### Control of the density of ZrTaCu2 (P4mm) by pressure

The question was at which pressure the density of ZrTaCu2 (P4mm) comes to 10.28 g/cm³, within 0.02 g/cm³. We answered it with revPBE calculations in VASP 6.6.1. No setting other than 0, 2, 4 and 6 GPa is accessible to the calculations.

We started at 0 GPa and obtained 9.99 g/cm³.

So far the result is too low. It is known that pressure raises the density. The search therefore moves to 4 GPa. There the value is 10.27 g/cm³. This lies within the tolerance of the target value. No further runs are needed.